Among 13 crystals that contain indium, we looked for a crystal whose band gap came to 1.0 eV, to within 0.1 eV, running PBEsol in the unnamed plane-wave code for one candidate at a time.

For every candidate the mean atomic mass was on hand from the start, listed in the table below.

```
candidate,structure,mean atomic mass (u)
CeIn3,Pm-3m,121
AlIn7N8,P3m1,59
K2NaInF6,Fm-3m,33
CdIn2Te4,I-4,122
MgIn2N2,R-3m,56
GaIn3P4,P-43m,67
CdIn2O4,Fd-3m,58
InAgSe2,chalcopyrite,95
InGa3N4,P3m1,48
InP,I4mm,73
Al3InN4,P1,31
GaInP2,Ima2,62
In2Se3,P-3m1,93
```

The choice was guided by earlier results for crystals that contain indium, where those with a higher mean atomic mass mostly had a smaller band gap.

The first candidate was K2NaInF6, and its band gap came out as 5.4 eV. The value was too high. Next came CeIn3, a crystal with a higher mean atomic mass (121 u), and it gave 0.0 eV. We drew a straight line through the last two points, which hit the target at a mean atomic mass of about 105 u. The closest remaining candidate was InAgSe2 (95 u), and it came out at 0.1 eV. With the result below the target, we chose InP, which had a lower mean atomic mass at 73 u, and got 0.0 eV. Against the rule, InP ended up further from the target, a reminder that mean atomic mass was not everything. We carried on. To bring the value up, the next pick had a lower mean atomic mass. It was CdIn2O4, whose mean atomic mass was 58 u, and the result was 1.0 eV. So this was the crystal we had been looking for.